Using rVV10 in Quantum ESPRESSO 7.5, we look for the strain along [001] under uniaxial stress that brings the minimum direct gap of AlN (rock salt) to 5.05 eV, within 0.01 eV. The set of allowed settings is limited to -1.5, -0.75, 0, +0.75 and +1.5 %.

As a starting point, we take +1.5 %. The result is 4.96 eV. The first run used a setting at one end of the range, and its value came out too low. Only settings on one side remain, so the next run uses 0 %. It gives 5.14 eV.

From the last two runs, a linear estimate gives about +0.75 %. The run at +0.75 %, the nearest setting available, yields 5.05 eV. This is within the tolerance, so the search ends after three runs.